# Finding the share of Bi replaced by Sb at which CuBiS2 (Pnma) reaches a target lattice parameter c

The aim of this numerical experiment is to find the share of Bi replaced by Sb at which the lattice parameter c of CuBiS2 (Pnma) reaches 14.4710 Å, within 0.0040 Å, using r2SCAN calculations in the unnamed code. Runs are available at 0, 25, 50, 75 and 100 % and at no other setting.

The first run, at 0 %, gives 14.4611 Å.

With the first run placed at the outermost setting and its result below the target, every remaining candidate lies on one side. The next step is 25 %, and it gives 14.4789 Å. The target of 14.4710 Å is bracketed by the results for 0 % and 25 %, two neighbouring settings, but both remain outside the tolerance. Of the two, 25 % comes closest with 14.4789 Å. Linear interpolation suggests that the target would be met at about 14 %.